**Searching crystals that contain sulfur for a wanted minimum direct gap**

Our task is to find, among 9 crystals that contain sulfur, a crystal whose minimum direct gap is 1.554 eV, within 0.060 eV. We use TASK in VASP and calculate one candidate after another. A different method, rev-vdW-DF2, was used earlier to relax the crystal structures. Before we start, the table shows the known mean atomic mass of every candidate.

<table>
<tr><th>candidate</th><th>structure</th><th>mean atomic mass (u)</th></tr>
<tr><td>Cu2C2SN2O</td><td>Pm</td><td>28</td></tr>
<tr><td>AsS</td><td>C2/c</td><td>53</td></tr>
<tr><td>Li2C2SN2O</td><td>Pm</td><td>14</td></tr>
<tr><td>Mo2SeS3</td><td>P3m1</td><td>61</td></tr>
<tr><td>W2SeS3</td><td>P3m1</td><td>90</td></tr>
<tr><td>AlSiS</td><td>R-3m</td><td>29</td></tr>
<tr><td>Au2C2SN2O</td><td>Pm</td><td>62</td></tr>
<tr><td>Ag2C2SN2O</td><td>Pm</td><td>39</td></tr>
<tr><td>Zr2SeS3</td><td>P3m1</td><td>60</td></tr>
</table>

Earlier results tell us something useful about crystals that contain sulfur: when the mean atomic mass is higher, the minimum direct gap is mostly smaller. This guides which candidate we pick.

1. For Cu2C2SN2O, the first one we try, the minimum direct gap is 2.566 eV.
2. Since the result is too high, the next candidate should have a higher mean atomic mass. We take AsS (53 u) and get 2.269 eV.
3. That is too high, so next we try a crystal with a higher mean atomic mass: Au2C2SN2O, whose mean atomic mass is 62 u. It gives 2.582 eV.
4. Here the rule of thumb fails, since Au2C2SN2O gives a value further from the target. The mean atomic mass is not all that matters, so we keep searching. Since the result is too high, the next candidate should have a higher mean atomic mass. We take W2SeS3 (90 u) and get 1.553 eV.

So this is the crystal we were looking for, and the search stops here after four runs.